Searching crystals that contain aluminium for a crystal with a chosen formation energy

Which of 15 crystals that contain aluminium has a formation energy of -2.945 eV/atom, within 0.090 eV/atom? To find out, the formation energy is calculated with SevenNet-0 in SevenNet, one candidate at a time.

Previous calculations supply the starting point here, namely the mean nearest-neighbour distance of each candidate:

```
candidate              mean nearest-neighbour distance (Å)
CaAlSnBO6 (R3)                                      1.6823
AlCu3 (Fm-3m)                                       2.5254
Y2Sc4Al3InN10 (C2/m)                                2.1598
BaNb2Al2Pb3O12 (I4mm)                               2.1132
Ti2NbAl5Co4 (Pm)                                    2.5343
Ti2Al3IrRu4 (P4mm)                                  2.6127
Zn2AlIn3O8 (R-3m)                                   2.0347
GaAlSb2 (C222)                                      2.8468
Al4In4P7N (Cm)                                      2.3251
BaAl2AuGe (I4mm)                                    2.7592
TiAl2CoNi2 (P3m1)                                   2.4616
Al2Ru5 (R-3m)                                       2.5786
Al2GaCo2 (P3m1)                                     2.4131
YbYAl2O6 (P-3m1)                                    1.9306
Al4Sb3As (Cm)                                       2.5861
```

Among crystals that contain aluminium, the mean nearest-neighbour distance and the formation energy tend to rise together in earlier results, so a larger mean nearest-neighbour distance points to a higher formation energy. This helps decide where to look.

To start with, BaAl2AuGe is calculated and gives -0.581 eV/atom. The value lies above the target. A smaller mean nearest-neighbour distance is needed, and YbYAl2O6, with 1.9306 Å, gives -2.974 eV/atom. This is within the tolerance of the target value, so this crystal is the answer.